Controlling the volume per atom of MgZnO2 (Pmc2_1) by strain along [100] under uniaxial stress

The question is at which strain along [100] under uniaxial stress the volume per atom of MgZnO2 (Pmc2_1) reaches 11.832 Å³, within 0.005 Å³. Calculations with PBEsol in VASP 6.6.1 answer it. Calculations are available only at -1.6, -0.8, 0, +0.8 and +1.6 %, so the answer must be chosen from these settings.

The search begins at −1.6 % with a value of 11.801 Å³. It is known that stretching a crystal usually gives it more volume. The present value is too low, so the search moves to −0.8 % and obtains 11.829 Å³. This agrees with the target of 11.832 Å³ within the tolerance, so the search ends after two runs.